We want to know at which pressure the lattice parameter c of CdGeO3 (R-3c) reaches 12.927 Å, within 0.020 Å. We answer this with rSCAN calculations in VASP. Runs are available at 0, 5, 10 and 20 GPa and at no other settings.

The search opens with a run at 10 GPa, which gives 12.700 Å. The value obtained so far is too low. Since pressure usually shortens the lattice parameters, the next run uses 5 GPa, which gives 12.805 Å.

A straight line through the last two runs reaches the target at about −0.8 GPa. The nearest available setting is 0 GPa, which gives 12.920 Å. The result is close enough to the target of 12.927 Å, and no further runs are needed.